Calculations with PBEsol in SIESTA are made one candidate at a time, to find which of 10 crystals that contain oxygen has an effective electron mass of 0.13 mₑ, within 0.02 mₑ.

Earlier calculations already give the band gap of each candidate, as the table shows.

\begin{tabular}{lrr}
\hline
candidate & structure & band gap (eV) \\
\hline
RbLaO2 & R-3m & 3.3 \\
LiLaO2 & R-3m & 3.1 \\
YIn3O6 & R3 & 1.9 \\
Ge2SnCO8 & Cmm2 & 0.6 \\
Si3CO8 & P3m1 & 5.1 \\
KZr2AlO6 & Amm2 & 3.3 \\
MgZn3Cd2O6 & P1 & 0.5 \\
LaYTa2O8 & P2 & 3.9 \\
Y3Al4InO12 & R3 & 3.5 \\
RbKSn2O3 & R-3m & 1.1 \\
\hline
\end{tabular}

Previous results offer a hint for crystals that contain oxygen: where the band gap is larger, the effective electron mass is mostly larger too. A calculation for KZr2AlO6 opens the search and yields 0.63 mₑ. Since the value is above the target, YIn3O6 follows, its band gap of 1.9 eV being smaller. It returns 0.25 mₑ. The last two points suggest, along a straight line, a band gap near 1.5 eV. Among those left, RbKSn2O3 is closest at 1.1 eV, and its result is 0.27 mₑ. Here RbKSn2O3 goes the wrong way, which shows that band gap is not the whole story. The search continues. Since the value is above the target, Ge2SnCO8 follows, its band gap of 0.6 eV being smaller. It returns 0.18 mₑ. Too high, then. Next is MgZn3Cd2O6, whose band gap of 0.5 eV is smaller, and it yields 0.13 mₑ. This crystal fits, and the search ends here.